**Among crystals that contain germanium, one crystal with the wanted maximum zone-centre phonon frequency without LO shift**

Among 16 crystals that contain germanium, a crystal is sought whose maximum zone-centre phonon frequency without LO shift is 277.6 cm⁻¹, within 20.0 cm⁻¹. Each candidate is calculated in turn with LDA, using CP2K. Earlier calculations give the mean nearest-neighbour distance of each candidate, listed below.

```
candidate   structure  mean nearest-neighbour distance (Å)
Si6GeSn           R3m                               2.3793
Ga2Ge2Te5       P-3m1                               2.7932
Ge4Se3S          Imma                               2.6922
GeSn2C2          Imm2                               2.0132
GeSnS2         P4/mmm                               2.7539
Ge2SnS3          P3m1                               2.5995
Cu2HgGeS4       I-42m                               2.2769
ZnCu2GeTe4      I-42m                               2.5483
Ge7C            P-43m                               2.1959
GeSnS2             Pm                               2.4619
Ca6GeSnO2      P4/mmm                               2.5349
GaGe2SbTe5       P3m1                               2.8835
Si7Ge            Pmm2                               2.3364
GeSn6C             Pm                               2.3949
GeSn2C           Pmm2                               2.2033
SiGe             Pmma                               2.3594
```

Previous calculations on crystals that contain germanium show a tendency for the maximum zone-centre phonon frequency without LO shift to be lower when the mean nearest-neighbour distance is larger, and this informs the selection.

1. For the first candidate, SiGe, the maximum zone-centre phonon frequency without LO shift is found to be 491.9 cm⁻¹.
2. As the value is above the target, Ge2SnS3 is tried next, having a larger mean nearest-neighbour distance (2.5995 Å). It yields 261.9 cm⁻¹.

This crystal is the one sought, and the search ends here.